# Finding the biaxial strain in the (010) plane at which Cd3TeSe2 (Cmc2_1) reaches a target density

For Cd3TeSe2 (Cmc2_1), the biaxial strain in the (010) plane is sought at which the density comes to 5.847 g/cm³, with a tolerance of 0.010 g/cm³. Each run is a PBEsol calculation in GPAW. Calculations are available only at -2, -1, 0, +1 and +2 %.

At 0 %, the starting point, the value is 5.774 g/cm³.
So far the value is too low. It is known that stretching a crystal usually lowers its density. The next run accordingly used -1 % and obtained 5.840 g/cm³.
With this result inside the tolerance, the search is complete.